Among 12 crystals that contain arsenic, the aim is a transverse speed of sound of 2.96 km/s within 0.04 km/s. Candidates are calculated one after another with GFN1-xTB in tblite.

Known values of mean nearest-neighbour distance, from earlier calculations, are collected in the table below for all candidates.

```json
[
  {"candidate": "Al4As3P (Amm2)", "mean nearest-neighbour distance (Å)": 2.390},
  {"candidate": "Al6As3P2N (P31m)", "mean nearest-neighbour distance (Å)": 2.223},
  {"candidate": "Al3Ga2InAs4P2 (P1)", "mean nearest-neighbour distance (Å)": 2.407},
  {"candidate": "AlGa3As2P2 (Pm)", "mean nearest-neighbour distance (Å)": 2.418},
  {"candidate": "Al5GaAs3P3 (P31m)", "mean nearest-neighbour distance (Å)": 2.392},
  {"candidate": "Ga10SbAsP8 (Pm)", "mean nearest-neighbour distance (Å)": 2.447},
  {"candidate": "B8SbAsP6 (Amm2)", "mean nearest-neighbour distance (Å)": 1.990},
  {"candidate": "AlGa2As3 (P3m1)", "mean nearest-neighbour distance (Å)": 2.456},
  {"candidate": "Al2AsP (P-6m2)", "mean nearest-neighbour distance (Å)": 2.556},
  {"candidate": "Al2Ga2SbAsP2 (P-4)", "mean nearest-neighbour distance (Å)": 2.424},
  {"candidate": "Al4Ga3InAs2P6 (Cm)", "mean nearest-neighbour distance (Å)": 2.404},
  {"candidate": "Al3Ga2AsP4 (R3m)", "mean nearest-neighbour distance (Å)": 2.408}
]
```

Among crystals that contain arsenic, a larger mean nearest-neighbour distance has mostly gone with a lower transverse speed of sound in earlier results, and the search uses this as a guide.

1. First comes Al3Ga2InAs4P2, whose transverse speed of sound comes out as 2.38 km/s.
2. With the value below the target, Al4As3P is tried next for its smaller mean nearest-neighbour distance of 2.390 Å. The result is 2.94 km/s.

The target of 2.96 km/s is met within the tolerance by this crystal, and no further candidates are needed.